Crystals that contain cobalt with a prescribed longitudinal speed of sound

A longitudinal speed of sound of 5.59 km/s, within 0.08 km/s, is sought among 11 crystals that contain cobalt, calculating the candidates one by one with MACE-MPA-0 in MACE.

For each candidate the volume per atom is known from earlier calculations and appears in the following table.

```
candidate      structure  volume per atom (Å³)
Co2NiPt              R3m                12.527
AlCoAg              I4mm                14.052
Hf12CoAgBi4        P-62m                21.873
TaCo6W             P-6m2                11.919
AlCo4SiO8          F-43m                10.058
Fe3Co2Pt          P4/mmm                12.540
Co3Rh2Ru            P3m1                12.742
MnCo2Ni2CuPt2     P4/mmm                12.775
Al5CoNi               Cm                13.824
AlCo3C             Pm-3m                10.286
CoRu5Mo2            Amm2                13.979
```

Earlier results for crystals that contain cobalt show that those with a larger volume per atom mostly have a lower longitudinal speed of sound. The choice of candidate follows this rule.

1. The search starts with AlCo3C, which gives 7.09 km/s.
2. Since the result is too high, AlCoAg is taken next, with its larger volume per atom of 14.052 Å³. It gives 4.95 km/s.
3. A straight line through the two latest results suggests a volume per atom near 12.926 Å³. The remaining crystal closest to it is MnCo2Ni2CuPt2 (12.775 Å³), with a result of 4.95 km/s.
4. This result is too low, so a crystal with a smaller volume per atom is taken next: TaCo6W, with a volume per atom of 11.919 Å³. It gives 5.59 km/s.

The result meets the target of 5.59 km/s within the tolerance, so this is the crystal sought.